The film height of TlI (single layer) was calculated with MACE 0.3.16 at the MACE-MPA-0 level for several values of the biaxial strain in its plane, until a value of 3.28 Å was reached within 0.01 Å. No runs are possible at settings other than 0, +1.5, +3 and +4.5 %.

The search was started at 0 %, where 3.35 Å was found. The first run sat at the edge of the available settings and exceeded the target. The search therefore moved inward to +1.5 %, where the result was 3.31 Å. A straight line through the last two runs reaches the target at about +2.6 %. The nearest available setting, +3 %, gave 3.28 Å. With this value, the target is reproduced within the tolerance, and the search was terminated.